## Matching a target minimum direct gap within a set of crystals with the wurtzite structure

Among 12 crystals with the wurtzite structure, we look for a minimum direct gap of 2.6 eV, give or take 0.2 eV. The candidates are calculated one after another using GLLB-SC in GPAW. Structural relaxation was done in a separate step with PBEsol, ahead of these calculations.

For every candidate, the mean atomic mass is already known and listed here.

```
candidate,mean atomic mass (u)
AlAs,51.0
MgTe,76.0
CdTe,120.0
CuI,95.2
SiC,20.0
CdS,72.2
BP,20.9
AlP,29.0
LiI,66.9
MgSe,51.6
AgH,54.4
LiF,13.0
```

For crystals with the wurtzite structure, earlier results suggest a simple guide: a higher mean atomic mass usually comes with a smaller minimum direct gap.

The search begins with CdTe, which gives 1.5 eV. Since the result is below the target, we pick a crystal with a lower mean atomic mass, namely CuI (95.2 u). It gives 2.7 eV. That is a hit: CuI gives 2.7 eV, close enough to 2.6 eV, found after two runs.